The task in this exercise is to find the biaxial strain in the (0001) plane that brings the Fermi velocity of TiTaN2 (P3m1) to 2.93 ×10⁵ m/s, to within 0.01 ×10⁵ m/s, using PBEsol as implemented in Quantum ESPRESSO. Calculations are available only at the following settings: 0, +0.8, +1.6 and +2.4 %.

At 0 %, the first result is 2.79 ×10⁵ m/s.
Here the first result is too low, and it came from an extreme setting. That leaves settings on one side only. Taking +0.8 % next, we obtain 2.84 ×10⁵ m/s.
Drawing a straight line through the last two points gives an estimate of about +2.24 %. We run the nearest setting, +2.4 %, and get 3.02 ×10⁵ m/s.
Next, a straight line through the two latest points suggests about +1.60 %. The nearest available choice, +1.6 %, yields 2.93 ×10⁵ m/s.
Here the result meets the target within the tolerance, and the search is complete after four runs.